In this example, the question is which of 12 crystals of space group P-43m has a maximum zone-centre phonon frequency without LO shift of 354.24 cm⁻¹, within 10.00 cm⁻¹. We calculate the maximum zone-centre phonon frequency without LO shift for one candidate at a time, using PBE in GPAW.

From earlier calculations we already know the bulk modulus of each candidate. The table lists them.

```json
[
  {"candidate": "Sn5C3", "bulk modulus (GPa)": 80.6},
  {"candidate": "Si3SnC4", "bulk modulus (GPa)": 186.8},
  {"candidate": "K4SnS4", "bulk modulus (GPa)": 16.6},
  {"candidate": "Rb4SeS4", "bulk modulus (GPa)": 12.9},
  {"candidate": "NbAg3S4", "bulk modulus (GPa)": 23.6},
  {"candidate": "Si5Sn3", "bulk modulus (GPa)": 62.7},
  {"candidate": "Cs4SnS4", "bulk modulus (GPa)": 11.0},
  {"candidate": "Al4SbAs3", "bulk modulus (GPa)": 61.9},
  {"candidate": "Si7Sn", "bulk modulus (GPa)": 78.6},
  {"candidate": "Cd4Te3Se", "bulk modulus (GPa)": 37.9},
  {"candidate": "Al4As3P", "bulk modulus (GPa)": 71.1},
  {"candidate": "InB3P4", "bulk modulus (GPa)": 117.7}
]
```

What do earlier results for crystals of space group P-43m tell us? Mostly, a higher bulk modulus goes together with a higher maximum zone-centre phonon frequency without LO shift, and we will let this guide the choice. First on the list is Sn5C3, which gives a maximum zone-centre phonon frequency without LO shift of 459.22 cm⁻¹. Because the result is too high, we choose Cd4Te3Se, whose bulk modulus of 37.9 GPa is lower. Its result is 152.97 cm⁻¹. Next, we draw a straight line through the last two results. It meets the target near a bulk modulus of 66.0 GPa, so we take Si5Sn3, the closest remaining candidate at 62.7 GPa, and get 412.89 cm⁻¹. A straight line through the last two results puts the target at a bulk modulus of about 57.1 GPa. Among the crystals left, Al4SbAs3 comes nearest (61.9 GPa), and it gives 376.10 cm⁻¹. After four runs, it is time to take stock. The rule behind the search, together with the results we have, places the wanted bulk modulus between 37.9 GPa and 61.9 GPa. No candidate that is still untried lies in that range. Of everything computed, Al4SbAs3 came nearest, at 376.10 cm⁻¹.